Screening crystals of the CdI2 type that contain tellurium by Fermi velocity

The Fermi velocity of 8 crystals of the CdI2 type that contain tellurium is not yet known. One with 5.836 ×10⁵ m/s, within 0.100 ×10⁵ m/s, is wanted. They are calculated one at a time with r2SCAN+rVV10 in VASP 6.6.1. Earlier calculations provide the mean nearest-neighbour distance of every candidate. The table shows them.

| candidate | mean nearest-neighbour distance (Å) |
|---|---|
| VTe2 | 2.72 |
| ReTe2 | 2.71 |
| RhTe2 | 2.65 |
| SiTe2 | 2.72 |
| HfTe2 | 2.88 |
| IrTe2 | 2.66 |
| NiTe2 | 2.58 |
| Te2C | 2.47 |

Earlier results on crystals of the CdI2 type that contain tellurium give a trend. Where the mean nearest-neighbour distance is larger, the Fermi velocity is mostly lower. The choice of candidate follows it.

1. The first candidate is ReTe2. Its Fermi velocity comes out at 4.723 ×10⁵ m/s.
2. That is too low. The next candidate has a smaller mean nearest-neighbour distance. It is RhTe2, at 2.65 Å, and it gives 6.399 ×10⁵ m/s.
3. Joining the last two results with a straight line gives a target mean nearest-neighbour distance of about 2.67 Å. Next is IrTe2, the closest left at 2.66 Å. It gives 5.881 ×10⁵ m/s.

This crystal meets the target of 5.836 ×10⁵ m/s. The search stops here.